This section looks for the pressure at which the mean nearest-neighbour distance of NbSiAs (P4/nmm) comes to 2.6087 Å (to within 0.0010 Å). The calculations use PBE in GPAW. A run may be requested at 0, 2, 4 and 6 GPa, but not at any other setting.

At 4 GPa, the starting point, the result is 2.5989 Å. The current value is too low. It is known that pressure usually brings the atoms closer together, so the appropriate next step is 0 GPa, for which the value is 2.6192 Å.

The last two points, joined by a straight line, reach the target at about 2.1 GPa. The closest available setting, 2 GPa, gives 2.6087 Å. The value lies inside the tolerance, so the search finishes with three runs.